We searched for the biaxial strain in its plane that gave ZrSeS (single layer) a mean nearest-neighbour distance of 2.6006 Å, within 0.0010 Å. The calculations used LDA in SIESTA 5.4.2. Runs were possible only at 0, +1, +2 and +3 %.

We started at 0 %. The result was 2.5774 Å. We had a value that was too low. The physics was clear: stretching a crystal usually moves its atoms apart. So +2 % came next. Its result was 2.5924 Å. A straight line through the last two runs reached the target at about +3.1 %. The nearest available setting was +3 %. It gave 2.6001 Å. This lay within the tolerance of the target, so we stopped.

For reference, every run is listed below in the order it was made.

```
strain (%)  mean nearest-neighbour distance (Å)
0                                        2.5774
2                                        2.5924
3                                        2.6001
```